## A screen of crystals that contain oxygen for a given shear modulus

The aim is to find, among 13 crystals that contain oxygen, one with a shear modulus of 103 GPa (tolerance 3 GPa). Candidates are calculated one by one using BEEF-vdW in VASP. Earlier calculations give the following values of volume per atom for the candidates:

```
candidate         structure  volume per atom (Å³)
Y3InO                 Pm-3m                 22.11
Sr2SiO4              I4/mmm                 12.47
CaBiAsO6               P312                 13.83
RuSiO4                 Cmmm                  9.42
LuGaO3     cubic perovskite                 11.26
Ca6SiGeO2             Fm-3m                 21.41
RuGeO4                 Cmmm                 10.46
TiO2                  Fd-3m                 24.90
ScAuO2                 R-3m                 14.40
TiZn2GeO6                R3                 10.35
SnO2                  I-42d                 22.67
Sr2PbO4              I4/mmm                 17.07
Y3ScO                 Pm-3m                 23.24
```

Earlier results for crystals that contain oxygen show that those with a larger volume per atom mostly have a lower shear modulus, and this guided the choice of candidates.

1. The first candidate is Ca6SiGeO2, with a shear modulus of 49 GPa.
2. With the result too low, the next choice is Sr2SiO4, which has a smaller volume per atom (12.47 Å³). The calculation gives 77 GPa.
3. The value is below the target, so RuSiO4 is chosen for its smaller volume per atom of 9.42 Å³. Its result is 127 GPa.
4. On a linear estimate the target corresponds to a volume per atom of about 10.88 Å³. Among those left, LuGaO3 lies closest with 11.26 Å³. Its result is 98 GPa.
5. Draw a straight line through the last two results. It reaches the target near a volume per atom of 10.94 Å³. The closest remaining candidate is RuGeO4 (10.46 Å³), and it gives 103 GPa.

This crystal meets the target within the tolerance, and the search finished after five runs.